Which of 9 crystals that contain aluminium has a minimum direct gap of 2.708 eV, within 0.100 eV? The minimum direct gap is calculated with SCAN in VASP 6.6.1 for one candidate at a time. All calculations start from structures relaxed beforehand with PBE.

Each candidate's mean atomic mass is known in advance and appears in the following table.

| candidate | structure | mean atomic mass (u) |
|---|---|---|
| YScAl2O6 | R32 | 28.4 |
| AlGa2As2P | Imm2 | 57.9 |
| AlInAsP | P3m1 | 61.9 |
| LaScAl2O6 | R32 | 33.4 |
| Al6InSb7 | R3m | 80.6 |
| YSc2AlN4 | C2/m | 32.7 |
| YAl3N4 | C2/m | 28.2 |
| AlGa2N3 | Cm | 34.7 |
| LuAl2BiO6 | P4/mmm | 53.4 |

Within crystals that contain aluminium, earlier results link a higher mean atomic mass to a smaller value of minimum direct gap in most cases. The candidates are chosen accordingly.

1. The calculation for Al6InSb7, taken first, yields 0.915 eV.
2. The result lies below the target. The search therefore moves to AlGa2As2P, whose mean atomic mass is lower at 57.9 u, and obtains 1.236 eV.
3. This result is too low, so the next candidate has a lower mean atomic mass: AlGa2N3, with 34.7 u. It gives 2.752 eV.

This is the crystal that was looked for, and the search ends.